### Screening films that contain ruthenium for a target density of states near the Fermi level

We have 9 films that contain ruthenium and want one whose density of states near the Fermi level is 0.347 states/eV per atom, give or take 0.020 states/eV per atom. The density of states near the Fermi level is calculated with the unnamed plane-wave code at the r2SCAN level, one crystal at a time. Earlier calculations provide the following values of the mean nearest-neighbour distance for the candidates.

| candidate | crystal structure | film | mean nearest-neighbour distance (Å) |
|---|---|---|---|
| CaRu4Sn6(001) | I-42m | 9.8 Å | 2.6688 |
| IrRuSi2(110) | – | 15 Å, Ru at the surface | 2.4631 |
| LuRuB4(010) | Pbam | 17.1 Å | 1.9500 |
| Al4CuRu(100) | I422 | 5.9 Å | 2.4563 |
| V2CoRuGe2(100) | Pmn2_1 | 5.7 Å | 2.3542 |
| VRu(110) | CsCl type | 12.6 Å | 2.5232 |
| NiRuGe2(001) | P2_1 | 9.5 Å | 2.3750 |
| Al3CoRu2(100) | Cmmm | 8.3 Å | 2.5164 |
| Al3CoRhRu(010) | Amm2 | 4.1 Å | 2.4915 |

A helpful pattern from earlier results on films that contain ruthenium is that a larger mean nearest-neighbour distance usually comes with a higher density of states near the Fermi level. We follow it when choosing.

The first candidate is VRu(110). Its density of states near the Fermi level comes out as 1.274 states/eV per atom. That is too high, so we pick a crystal with a smaller mean nearest-neighbour distance: LuRuB4(010), whose mean nearest-neighbour distance is 1.9500 Å. It gives 0.214 states/eV per atom. The result is below the target, so the next candidate should have a larger mean nearest-neighbour distance. We choose V2CoRuGe2(100), with 2.3542 Å, and get 0.894 states/eV per atom. Here the search finishes, and it has not turned up the crystal we wanted. Based on our results and on the rule used to choose candidates, a mean nearest-neighbour distance between 1.9500 Å and 2.3542 Å would be expected, but none of the candidates still untried has one. Of everything we computed, LuRuB4(010)'s value of 0.214 states/eV per atom was the closest.